Task: among 12 crystals of space group I-42m that contain tellurium, find one with a density of 5.82 g/cm³, within 0.05 g/cm³. Each candidate is calculated in turn with MACE-MPA-0 in MACE. The table below gives the known mean atomic mass of each candidate.

| candidate | mean atomic mass (u) |
|---|---|
| Al2CuAgTe4 | 92 |
| GaAgHg2Te4 | 136 |
| AlCu2AgTe4 | 97 |
| Mg2AlCuTe4 | 81 |
| Zn2GaCuTe4 | 97 |
| Mn2GaAgTe4 | 100 |
| CdCu2SnTe4 | 109 |
| CdCu2SiTe4 | 97 |
| ZnCu2SiTe4 | 91 |
| CdCu2GeTe4 | 103 |
| Cu3PTe4 | 92 |
| MnAl2Te4 | 88 |

The rule for crystals of space group I-42m that contain tellurium is simple. A higher mean atomic mass mostly comes with a higher density. So mean atomic mass guides the search.

We begin with MnAl2Te4 and get 4.54 g/cm³.

The result is below the target. We pick a crystal with a higher mean atomic mass. This is CdCu2SnTe4, at 109 u. It gives 5.77 g/cm³.

This crystal matches the target. The search ends.